## Which of the crystals that contain palladium reaches a wanted formation energy

The question is which of 14 crystals that contain palladium reaches a formation energy of −0.8056 eV/atom, within 0.0400 eV/atom. I compute the candidates one by one with LDA in Quantum ESPRESSO. The volume per atom of each candidate is known from earlier calculations and is listed below.

```
candidate,structure,volume per atom (Å³)
GaInPd4,P-6m2,14.9
VPd3,Cu3Au type,13.8
ZrPd2Si2,I4/mmm,15.2
Pd3PbSe4,Pmmm,23.4
CoNi2Pd3,C2/m,12.4
NiPd,P4/mmm,12.3
PdPtSi,half-Heusler,14.8
La2Pd3Pt3,P-4m2,17.6
Sc2NiPd,Heusler,15.8
YInPd2,Heusler,18.1
NiPdSi,half-Heusler,13.7
Ag3Pd,Cu3Au type,15.5
Fe2Ni2Pd3Ir,Pmmm,12.5
AuPd,R-3m,15.3
```

Among crystals that contain palladium, those with a larger volume per atom have mostly shown a lower formation energy in earlier results. I relied on this when selecting candidates.

My first calculation is for NiPd and gives 0.0474 eV/atom. The result is too high. I move to a larger volume per atom and try La2Pd3Pt3 (17.6 Å³), which gives −0.8073 eV/atom. So this crystal is the one I was looking for, found after two runs.